The aim here is to find the strain along [001] under uniaxial stress that gives MgTiPtO4 (Imma) a transverse strain of 0.49 % within 0.06 %. All calculations were done with MACE-MPA-0 in MACE. Only -2, -1, +1 and +2 % can be used as settings.

The first run, at +1 %, gives −0.28 %.

The value so far is too low. Since a crystal that is stretched in one direction usually shrinks across it, I moved to −2 %, which gave 0.61 %.

Since the results at −2 % and +1 % bracket the target, the next run was at −1 %, between the two. It yields 0.31 %.

No available setting meets the tolerance. The target of 0.49 % lies between the results for −2 % and −1 %, which are neighbouring settings, but neither is close enough. The closer of the two is −2 %, with 0.61 %. A straight line between the two results reaches the target at about −1.6 %.